## Setting the product of resistivity and mean free path of MoP (WC type) by pressure

Calculations with PBE in VASP 6.6.1 determine at which pressure the product of resistivity and mean free path of MoP (WC type) reaches 11.13 ×10⁻¹⁶ Ω m², to within 0.02 ×10⁻¹⁶ Ω m². Calculations are available only at 0, 4, 8 and 16 GPa.

At 16 GPa, the first run yields 10.79 ×10⁻¹⁶ Ω m². Starting from an end of the range gave a value that was too low. All remaining settings lie on one side, and 8 GPa is next. The result is 10.98 ×10⁻¹⁶ Ω m². By a linear estimate the target lies at about 1.7 GPa. The run at 0 GPa, the nearest setting, gives 11.26 ×10⁻¹⁶ Ω m². The linear estimate from the last two runs is about 3.7 GPa. The closest setting available is 4 GPa, which gives 11.13 ×10⁻¹⁶ Ω m². This is within the tolerance, so the search ends.